Which of 11 crystals of three elements has a density of 5.1 g/cm³, within 0.3 g/cm³? The density is calculated with SevenNet-l3i5 in SevenNet 0.13.0, one candidate at a time.

Listed below: the known mean atomic mass of all candidates.

\begin{tabular}{lrr}
\hline
candidate & structure & mean atomic mass (u) \\
\hline
Zr5CuSn3 & P6\_3/mcm & 97 \\
MgIr2Si & Heusler & 109 \\
ZnBi2O6 & P4\_2/mnm & 64 \\
GaAlAs2 & P3m1 & 62 \\
MgZn4O5 & P6\_3mc & 37 \\
LiMoN2 & R3m & 33 \\
CoPtSi & P6\_3/mmc & 94 \\
Al2SbP & P-4m2 & 52 \\
Si3GeC2 & Imm2 & 30 \\
La2BiO2 & I4/mmm & 104 \\
YNiBi & half-Heusler & 119 \\
\hline
\end{tabular}

Among crystals of three elements, earlier results show that a higher mean atomic mass mostly goes with a higher density, and the choice follows this.

With YNiBi as the starting point, the result is 8.6 g/cm³. Since the result exceeds the target, CoPtSi follows, with a lower mean atomic mass of 94 u, and yields 12.4 g/cm³. The result for CoPtSi moved away from the target, against the rule of thumb, so mean atomic mass is not all that counts. The search goes on. With the value too high, Si3GeC2 is tried next for its lower mean atomic mass of 30 u. Result: 3.7 g/cm³. Drawing a straight line through the last two points suggests a mean atomic mass of roughly 40 u, so MgZn4O5 (37 u) is next. It gives 4.9 g/cm³. That matches the target of 5.1 g/cm³, so this is the crystal the search was looking for. Total: four runs.